**A screen of crystals that contain hafnium by maximum zone-centre phonon frequency without LO shift**

To find a crystal with a maximum zone-centre phonon frequency without LO shift of 363 cm⁻¹, within 20 cm⁻¹, candidates from a set of 14 crystals that contain hafnium are calculated one by one. The calculations use PET-MAD-S 1.6 in UPET. For every candidate, the mean atomic mass is already known. It is given in the following table.

\begin{tabular}{lrr}
\hline
candidate & structure & mean atomic mass (u) \\
\hline
ZrHf3N4 & R-3m & 85.34 \\
Hf3Ge3N8 & C2 & 61.82 \\
Hf3CdN4 & Pm-3m & 87.99 \\
Hf2NbCN2 & Immm & 81.65 \\
HfTi5Si6 & Pmmm & 48.86 \\
Hf4TiN5 & I4/mmm & 83.19 \\
Zr2HfMoF12 & R-3m & 42.80 \\
HfSnS4 & Imma & 70.91 \\
HfZn2 & cubic Laves & 103.08 \\
HfSi5Ge3C3 & P3m1 & 47.74 \\
Cs2HfS3 & P2\_1/m & 90.08 \\
Zr3HfSi4 & Pm & 70.56 \\
HfCu2WO6 & R-3 & 58.54 \\
HfNb2MoN4 & Cm & 64.53 \\
\hline
\end{tabular}

Within crystals that contain hafnium, previous results show an opposite trend between the two properties: as the mean atomic mass increases, the maximum zone-centre phonon frequency without LO shift mostly decreases. The next candidate is chosen with this in mind.

The search begins with HfZn2, which gives 279 cm⁻¹.

To bring the result up, the search picks a crystal with a lower mean atomic mass: Cs2HfS3 (90.08 u). It gives 358 cm⁻¹.

At 358 cm⁻¹, the value for Cs2HfS3 is close enough to 363 cm⁻¹, and the search stops after two runs.